Target: a mean nearest-neighbour distance of 2.43 Å for Si (Ia-3), within 0.01 Å. Setting: share of Si replaced by Ge. Method: PBE in VASP. The available settings are limited to 0, 25, 50, 75 and 100 %.

Run one is at 100 % and comes out at 2.48 Å.

Run one used an extreme setting, and its value was too high. That leaves settings on one side only, and 50 % comes next, giving 2.40 Å.

The last two runs, joined by a straight line, suggest about 69 %. At 75 %, the nearest setting on offer, the result is 2.43 Å.

That is within tolerance of the target, so the search stops here after three runs.